### Searching films that contain iridium for a target density of states near the Fermi level

In this example we had 9 films that contain iridium and wanted to find one with a density of states near the Fermi level of 1.328 states/eV per atom, within 0.030 states/eV per atom. We calculated the density of states near the Fermi level with PBEsol in VASP, one candidate at a time.

The following table shows the mean nearest-neighbour distance for each candidate, taken from earlier calculations.

| candidate | crystal structure | film | mean nearest-neighbour distance (Å) |
|---|---|---|---|
| CoIr2(100) | Immm | 6.7 Å | 2.52 |
| Ni2IrRuSi4(110) | – | 8 Å, Ir at the surface | 2.44 |
| IrRuO4(010) | Cmmm | 6.3 Å | 1.94 |
| VIr(110) | P4/mmm | 7.7 Å | 2.59 |
| Ir2SnO6(001) | – | 10 Å, Sn at the surface | 1.96 |
| AlIr2Si2(10-10) | P-3m1 | 10.7 Å | 2.38 |
| IrW(100) | Pmma | 4.4 Å | 2.58 |
| CuIr2(101) | I4/mcm | 8.8 Å | 2.47 |
| IrSn(10-10) | NiAs type | 3.5 Å | 2.59 |

Our choice was guided by earlier results for films that contain iridium. In those, a larger mean nearest-neighbour distance had mostly come with a higher density of states near the Fermi level.

The search started with Ni2IrRuSi4(110). The calculation gave 0.492 states/eV per atom.

Since the value was too low, the next candidate needed a larger mean nearest-neighbour distance. We took VIr(110) (2.59 Å), which gave 1.330 states/eV per atom.

Since this matched the target of 1.328 states/eV per atom closely enough, we had found the crystal we wanted.